To find a crystal with an elastic constant C33 of 46 GPa, within 10 GPa, among 8 crystals of space group P4mm, the candidates are calculated successively with SevenNet-0 in SevenNet 0.13.0.

The table below lists the volume per atom of each candidate, taken from earlier calculations.

```
candidate     volume per atom (Å³)
TiNbCr2C2                   11.012
ZrTi2Pb3O9                  14.232
Al3CoNiPt                   12.848
Mn2Fe2Co3Pt7                13.759
TiTaCr2C2                   10.957
TiVCr2C2                    10.569
NaSnO3                      15.446
Fe2Co3Ni2Pt7                13.540
```

Among crystals of space group P4mm, a larger volume per atom has in earlier results mostly gone together with a lower elastic constant C33. The search draws on this tendency.

1. For TiTaCr2C2, the first candidate, the calculation yields 440 GPa.
2. To lower the result, the search moves to a larger volume per atom, selecting NaSnO3 (15.446 Å³). The value obtained is 52 GPa.

This crystal is therefore the one sought, and the search ends.